The question addressed here is at which pressure the lattice parameter b of Si3GeO8 (Pmmm) reaches 5.85 Å, within 0.01 Å, and calculations with SIESTA 5.4.2 at the LDA level are used to answer it. Only the settings 0, 5, 10 and 15 GPa are accessible to the calculations, which restricts the comparison to these points.

Starting at 0 GPa, one obtains 5.95 Å. The result so far was too high, and since pressure usually shortens the lattice parameters, the next run used 10 GPa, which gave 5.88 Å. Linear estimation from the two most recent results places the target near 14.3 GPa. The closest setting on offer is 15 GPa, where the result is 5.85 Å. As this result falls within the tolerance around the target of 5.85 Å, the search stopped at this point.